We seek, among 16 crystals of space group C2/m, a crystal whose transverse speed of sound equals 1.72 km/s to within 0.08 km/s. Each candidate is computed in turn with SevenNet-0 in SevenNet. Earlier calculations give the volume per atom of each candidate, as listed below.

| candidate | volume per atom (Å³) |
|---|---|
| Al3CoIr2 | 13.147 |
| ZrAlW2C4 | 11.057 |
| Hf2VWC4 | 11.080 |
| Lu2AlGaO6 | 11.201 |
| BaSrO4 | 20.001 |
| Sn6Te5Se | 32.035 |
| Hf2TaWC4 | 11.620 |
| ThZr2O6 | 15.071 |
| Cd4SiSnO8 | 13.527 |
| La2LuAlO6 | 12.948 |
| Sr2SiN2Cl2 | 23.058 |
| Al4GeO8 | 10.204 |
| ScGaO3 | 12.161 |
| Cs3Mg3Br7Cl2 | 33.086 |
| ScFeAu2O4 | 13.611 |
| Hf2NbWC4 | 11.674 |

Among crystals of space group C2/m, a larger volume per atom has mostly gone with a lower transverse speed of sound in earlier results. The choice of candidates follows this trend.

The calculation for Hf2VWC4 comes first and returns 2.86 km/s.

Since the value is too high, BaSrO4 is tried next, having a larger volume per atom of 20.001 Å³. It yields 1.68 km/s.

Matching the target of 1.72 km/s, this crystal is the one sought, found after two runs.